At which shear strain between [11-20] and [1-100] does the minimum direct gap of GaInP2 (P3m1) come to 1.35 eV? The tolerance is 0.01 eV. Runs are done with HSE06@PBE in GPAW. The input structures had been relaxed with PBEsol first. Calculations can be done for 0, +1.5, +3 and +4.5 % and for no other settings.

First setting +3 %. The value comes out as 1.30 eV. The value lies below the target. A second run at 0 % should show the direction. It gives 1.40 eV. A straight line through the last two runs reaches the target at about +1.5 %. The nearest available setting is +1.5 %. It gives 1.35 eV. This is within the tolerance. The search ends here.